This part searches for a value of the strain along [001] under uniaxial stress that brings the mean nearest-neighbour distance of InAs (zinc blende) to 2.6440 Å. Results within 0.0005 Å count as a match. The method is PET-OMAD-S, and the program is UPET. Results can be computed for -2, -1, 0, +1 and +2 %, but not for any other setting.

At 0 %, the first run gives 2.6382 Å. So far the result is too low. Since stretching a crystal usually moves its atoms apart, the next setting should be +2 %. The run with +2 % gives 2.6439 Å. This is within the tolerance. The search is complete.